**Screening crystals that contain lanthanum for a target mean nearest-neighbour distance**

Which of 9 crystals that contain lanthanum has a mean nearest-neighbour distance of 2.0559 Å, within 0.0500 Å? We calculate the mean nearest-neighbour distance one candidate at a time with PBEsol in Quantum ESPRESSO 7.5.

The mean atomic mass is already known for each candidate and is listed below.

| candidate | structure | mean atomic mass (u) |
|---|---|---|
| LaYRu6Si4 | Pmmm | 78.88 |
| LaNiC2 | Amm2 | 55.41 |
| BaLaAg4 | F-43m | 117.95 |
| LaSF | P4/nmm | 63.32 |
| La2CuAgSe4 | Pma2 | 95.64 |
| La3Sc | Cu3Au type | 115.42 |
| La2AlInO6 | R-3 | 51.56 |
| CaLaBi | I4/mmm | 129.32 |
| LaSBr | P4/nmm | 83.62 |

Among crystals that contain lanthanum, a higher mean atomic mass has mostly gone with a larger mean nearest-neighbour distance in earlier results. We use this to pick candidates.

LaSBr comes first, and its mean nearest-neighbour distance is 2.8902 Å. To bring the value down, the search moves to a lower mean atomic mass and takes La2AlInO6 (51.56 u), which gives 2.0291 Å. This is the crystal we were after, which completes the search.